Selecting among crystals of space group Cm that contain chlorine a crystal with a chosen volume per atom

Here we search 9 crystals of space group Cm that contain chlorine for one with a volume per atom of 26.5 Å³, accepting a deviation of 0.3 Å³. The calculations, made one candidate at a time, use rev-vdW-DF2 in VASP.

For every candidate the mean atomic mass is already known, as listed in the following table.

| candidate | mean atomic mass (u) |
|---|---|
| Co3BrCl5 | 48 |
| MnBePCl | 33 |
| MnBeAsCl | 44 |
| ZrHfBr5Cl | 88 |
| MnBeSbCl | 55 |
| Mn2As3P2Br2Cl | 59 |
| ZrHfBrCl5 | 66 |
| CoNi2BrCl5 | 48 |
| Sr2Sn2As3Cl3 | 74 |

To choose among the candidates, we can draw on earlier results for crystals of space group Cm that contain chlorine. In these, crystals with a higher mean atomic mass mostly have a larger volume per atom. The first candidate is ZrHfBr5Cl, with a calculated volume per atom of 29.4 Å³. This is too high, so we next choose a crystal with a lower mean atomic mass: Sr2Sn2As3Cl3, whose mean atomic mass is 74 u. It gives 27.7 Å³. If we draw a straight line through the last two results, we expect the target near a mean atomic mass of 64 u. The closest remaining crystal is ZrHfBrCl5 (66 u), which yields 26.6 Å³. Since the value lies within the tolerance, this is the crystal we set out to find. In total the search required three runs.